Which of 10 crystals that contain tellurium has a density of 5.38 g/cm³, within 0.10 g/cm³? To find out, we calculate the density for one candidate after another with AM05 in VASP.

Each candidate's mean atomic mass is known in advance, as shown in the following table.

| candidate | structure | mean atomic mass (u) |
|---|---|---|
| Sc2GeTe2Se2 | I-4m2 | 82.24 |
| Hg4Te3Se | R3m | 158.02 |
| CdHg5Te6 | Pm | 156.75 |
| ScTe | NiAs type | 86.28 |
| GeBiSbTe4 | I-4m2 | 130.54 |
| CoPd3Te2S2 | P3m1 | 87.19 |
| Mg6TeSeS4 | P3m1 | 40.05 |
| Cd6TeSeS4 | P3m1 | 84.11 |
| CdTe | zinc blende | 120.00 |
| CdSn2Te2Se | P3m1 | 114.00 |

Earlier results for crystals that contain tellurium show that those with a higher mean atomic mass mostly have a higher density, and this guides which candidate to try next.

A first calculation for Mg6TeSeS4 gives a density of 2.67 g/cm³. Below target. A candidate with a higher mean atomic mass is taken: CdSn2Te2Se, mean atomic mass = 114.00 u, giving 6.71 g/cm³. Fitting a straight line through the two most recent results gives a mean atomic mass of about 89.66 u, and the nearest remaining candidate, CoPd3Te2S2 at 87.19 u, yields 8.29 g/cm³. The value for CoPd3Te2S2 moved against the expected direction, so the mean atomic mass is not all that counts here. We proceed with the remaining candidates. Because the result is too high, we choose Sc2GeTe2Se2 next, whose mean atomic mass of 82.24 u is lower. Its value is 5.31 g/cm³. That matches the target of 5.38 g/cm³ closely enough, and this crystal is the one the search was after.